Goal: find the pressure at which the elastic constant C12 of K2S (antifluorite) reaches 29.5 GPa, within 2.0 GPa. Calculations with PBEsol in Quantum ESPRESSO. The grid of settings is fixed at 0, 2, 4, 6 and 8 GPa, so every run has to use one of these.

Starting at 0 GPa: 12.7 GPa. Run one sat at the edge of the available settings and came out too low. With one side left to search, 2 GPa is next. Result: 21.6 GPa.

The last two runs put the target at about 3.8 GPa on a straight line. The closest setting, 4 GPa, gives 29.9 GPa. This result is close enough to 29.5 GPa, and the search ends.